The target is a mean nearest-neighbour distance of 1.98 Å, with a tolerance of 0.03 Å. We compute candidates from 11 crystals of space group I-4 one after the other, using PBEsol in VASP 6.6.1.

The candidates and their known mean atomic mass are:

```
candidate    mean atomic mass (u)
In2CuAgS4                   66.16
NaIn2AgSe4                  84.55
Cu2GeSnP4                   55.29
ZrSi2GeS8                   39.71
HfGe5N8                     46.69
Pd3As                       98.55
LiCdAgSiSe4                 71.40
YAlGa2N4                    38.92
Mg2SiPbP4                   50.97
LiCoPO4                     22.98
AlNO4                       17.50
```

Earlier results for crystals of space group I-4 show that those with a higher mean atomic mass mostly have a larger mean nearest-neighbour distance. This guides the choice of the next candidate.

1. We begin with ZrSi2GeS8 and find 2.22 Å.
2. This is too high, so we take a crystal with a lower mean atomic mass next: LiCoPO4, whose mean atomic mass is 22.98 u. It gives 1.67 Å.
3. Drawing a straight line through the last two results, we expect the target at a mean atomic mass of about 32.41 u. The nearest candidate left is YAlGa2N4 (38.92 u), which yields 1.97 Å.

That is within the tolerance, so the search has found its crystal.